Task: among 12 films with (11-20) faces that contain selenium, find one with a band gap of 2.512 eV to within 0.060 eV. Candidates are calculated one after another with r2SCAN in VASP. The table below gives the mean nearest-neighbour distance of each candidate, taken from earlier calculations.

```
candidate	crystal structure	film	mean nearest-neighbour distance (Å)
Zn3Te2Se(11-20)	P3m1	6.4 Å	2.5031
AlCdAsSe(11-20)	R3m	6.2 Å	2.4499
MgHgSe2(11-20)	R3m	4.3 Å	2.5260
Ca3SeS2(11-20)	P-6m2	10.0 Å	2.7564
ZnCd2TeSe2(11-20)	P3m1	6.6 Å	2.5420
SnPbTeSe(11-20)	R3m	8.8 Å	2.8528
InAgSe2(11-20)	R-3m	7.9 Å	2.4781
Zn3SeS2(11-20)	P3m1	5.8 Å	2.2971
SnPb2Se3(11-20)	P-3m1	4.3 Å	2.7874
Ge2SnTe2Se(11-20)	P3m1	4.2 Å	2.7029
NaCrSe2(11-20)	R-3m	7.3 Å	2.5679
ZnBeCdSe3(11-20)	P3m1	5.9 Å	2.3357
```

Among films with (11-20) faces that contain selenium, a larger mean nearest-neighbour distance mostly goes with a smaller band gap in earlier results. We use that to guide the choice.

First candidate: SnPb2Se3(11-20), with a band gap of 1.531 eV. Below target. Next is ZnCd2TeSe2(11-20), with a smaller mean nearest-neighbour distance (2.5420 Å). Result: 1.912 eV. Too low, so we chose AlCdAsSe(11-20), with a smaller mean nearest-neighbour distance of 2.4499 Å. It gives 1.395 eV. That went the wrong way for AlCdAsSe(11-20). Mean nearest-neighbour distance clearly isn't the whole story, but the search goes on. With the result too low, Zn3SeS2(11-20) follows, having a smaller mean nearest-neighbour distance of 2.2971 Å. It gives 2.727 eV. A straight line through the last two results puts the target at a mean nearest-neighbour distance of about 2.3218 Å. Of those left, ZnBeCdSe3(11-20) (2.3357 Å) is closest, and it gives 2.473 eV. That settles it: this is the crystal we were looking for.